Setting the volume per atom of InAlSb2 (P3m1) through the strain along [11-20] under uniaxial stress

The task is to find the strain along [11-20] under uniaxial stress at which InAlSb2 (P3m1) has a volume per atom of 32.32 Å³, within 0.02 Å³. I use PBEsol calculations in SIESTA for it. I can run the calculations at -0.75, 0, +0.75 and +1.5 % and at no other settings.

The first run, at 0 %, gives 32.22 Å³. So far the value comes out too low. I choose +0.75 % next because stretching a crystal usually gives it more volume, and it gives 32.33 Å³.

This meets the target 32.32 Å³ within the tolerance, so no further runs are needed. By interpolation between the runs, the value would be exactly 32.32 Å³ at about +0.682 %.